**Searching crystals of space group Pm for a wanted value of band gap**

We searched among 12 crystals of space group Pm for one with a band gap of 3.2 eV, within 0.1 eV, calculating the band gap of one candidate at a time with r2SCAN+D3(BJ) in the unnamed plane-wave code. We took the crystal structures as previously relaxed with PBEsol. We already had the mean atomic mass for all candidates, as shown in the table.

```
candidate       mean atomic mass (u)
Al3Ga4InAs8                     67.1
HfSi3Ge2N8                      37.1
Ta3NbO10                        56.8
PdPtSiGe                       100.6
Al4Ga4Sb3As5                    70.4
Al3Ga4InSb8                     90.5
TaNb3O10                        44.3
ZrHfSi3GeN8                     38.5
MgZnBi4O12                      62.1
Al3Ga4InSb4As4                  78.8
Zr2HfSi3N8                      39.8
Al4Ga4As5P3                     53.4
```

Among crystals of space group Pm, earlier results showed that the band gap was mostly smaller where the mean atomic mass was higher. The search followed this trend. We began with Al3Ga4InSb8 and obtained 0.6 eV. The last value fell short of the target, so TaNb3O10, with its lower mean atomic mass of 44.3 u, was calculated next, giving 2.5 eV. Since the value was below the target, the search moved to a lower mean atomic mass with HfSi3Ge2N8, at 37.1 u, which gave 3.2 eV. This crystal fell within the tolerance, so the search was complete after three runs.